This search looks among 13 crystals that contain titanium for a mean nearest-neighbour distance of 2.0520 Å within 0.0300 Å. Candidates are taken one by one, and each is calculated with MACE-MPA-0 in MACE. The following table lists the candidates together with their known mean atomic mass.

```
candidate            mean atomic mass (u)
TiPt7Si8 (Pm)                      102.38
Hf3Ti2MoN6 (Pm)                     67.60
Ti2AlCu (Cmmm)                      46.57
SrTiNbSnO6 (F-43m)                  44.31
KTi2BiO6 (C2/m)                     43.98
MgTiAl2O6 (P4/mmm)                  22.21
TiTaTe2Se2 (Pm)                    106.99
TiAlN2 (Pmmn)                       25.72
ZrTiZn2O6 (R3)                      36.58
TiAl8Ag3 (C222)                     48.94
TiCu2Mo (Pmn2_1)                    67.73
Ti2InAgO6 (I-42m)                   41.44
Ti3Pt3Si2Ge (P-62m)                 95.29
```

We can use a trend from earlier results for crystals that contain titanium: those with a higher mean atomic mass mostly show a larger mean nearest-neighbour distance.

First, TiTaTe2Se2 is calculated, with a result of 2.6407 Å. Since the result is above the target, the next candidate should have a lower mean atomic mass. We choose Ti2AlCu (46.57 u), which gives 2.7481 Å. This goes against the rule: Ti2AlCu is further from the target, not closer. The mean atomic mass evidently does not decide everything, and the search goes on. Since the result is above the target, the next candidate should have a lower mean atomic mass. We choose MgTiAl2O6 (22.21 u), which gives 1.9512 Å. From a straight line through the two most recent results, the target corresponds to a mean atomic mass of about 25.29 u. The closest remaining crystal is TiAlN2 (25.72 u), with a result of 2.0413 Å. This crystal meets the target within the tolerance, and no further candidates need to be checked.